The aim is to find the biaxial strain in the (0001) plane at which Ti2InC (P6_3/mmc) has a mean nearest-neighbour distance of 2.3191 Å, within 0.0010 Å. The runs were made with PBEsol in GPAW 26.7.0. The choice is limited to -1, 0, +1 and +2 %, since these are the only settings at which runs can be made.

Starting at 0 %, the calculation gives 2.3290 Å. Here the value is too high, and stretching a crystal usually moves its atoms apart. This points to -1 % as the next setting, which yields 2.3198 Å. The target, 2.3191 Å, is reached within the tolerance, so the search ends.